**Search over biaxial strain in the (11-20) plane for a wanted band gap of S (P3_121)**

The question was which biaxial strain in the (11-20) plane gave S (P3_121) a band gap of 2.50 eV, within 0.01 eV. It was answered with calculations using HSE06@PBE in GPAW 26.7.0. All structures used here had been relaxed beforehand with PBE+D3(BJ). Only the settings 0, +0.8, +1.6 and +2.4 % were available for the runs.

At 0 %, the first run gave 2.76 eV. A value that was too high came from the first run, which had used the setting at the end of the range. The search therefore continued with +1.6 % on the only side left, and this run gave 2.59 eV. A straight line through the last two runs reached the target at about +2.45 %. The nearest setting available was +2.4 %, which gave 2.50 eV. The result lay close enough to the target of 2.50 eV, so the search stopped here.